One candidate at a time, PBE calculations in Quantum ESPRESSO give the band gap of 15 crystals of space group Cc that contain oxygen, until one reaches 0.8 eV within 0.1 eV.

The table lists the volume per atom of every candidate, taken from earlier calculations.

| candidate | volume per atom (Å³) |
|---|---|
| NbBiO5 | 13.35 |
| HfWO5 | 12.76 |
| HfGeN2O | 17.59 |
| ScAlO3 | 14.75 |
| YAlO3 | 15.09 |
| AlInO3 | 15.41 |
| TiRuO3 | 10.40 |
| SiGeN2O | 13.17 |
| ReMoO5 | 11.81 |
| InP3O9 | 13.85 |
| ZrSiN2O | 15.65 |
| SiO2 | 15.71 |
| Ti2N2O | 10.64 |
| NbAsO5 | 12.62 |
| AlGaO3 | 13.22 |

For crystals of space group Cc that contain oxygen, previous calculations show a trend: the volume per atom and the band gap mostly rise together. A larger volume per atom therefore suggests a larger band gap. The first candidate is NbAsO5, with a band gap of 2.0 eV. Since the value exceeds the target, Ti2N2O follows, with a smaller volume per atom of 10.64 Å³. It yields 1.5 eV. The last value is too high. A smaller volume per atom points to TiRuO3, at 10.40 Å³, which gives 0.8 eV. That settles the search: this crystal is the one wanted.